### Finding the share of As replaced by Sb that gives Al4As3P (Pmm2) the lattice parameter a we want

Suppose we want the lattice parameter a of Al4As3P (Pmm2) to be 4.0512 Å, give or take 0.0100 Å. What share of As replaced by Sb is needed? Calculations with PET-OMAD-S, using UPET 0.3.1, will tell us. Only the following settings are available for the runs: 0, 33.3, 66.7 and 100 %.

We begin at 66.7 %, which gives 4.1375 Å. That is too high, and a single run cannot tell us which way to go, so we make a second run at 33.3 %. It gives 4.0529 Å. That falls within the tolerance, and the search is complete.